The aim of this search is to find the strain along [010] under uniaxial stress at which the volume per atom of Ti2IrRuO8 (Cmm2) reaches 10.745 Å³, within 0.007 Å³. The question is answered with PBE calculations in VASP. Runs can be carried out only at -3, -2, -1 and 0 %, so the answer has to be found among these settings.

At 0 %, the first run gives a value of 10.794 Å³. So far the value is too high. Since stretching a crystal usually gives it more volume, the next setting should lie on the side that corrects this, and -2 % was chosen. It gave 10.695 Å³. Drawing a straight line through the last two runs places the target near -1.0 %. The closest setting that can be used is -1 %, and there the result is 10.744 Å³. With this result the target of 10.745 Å³ is met within the tolerance, and the search ends.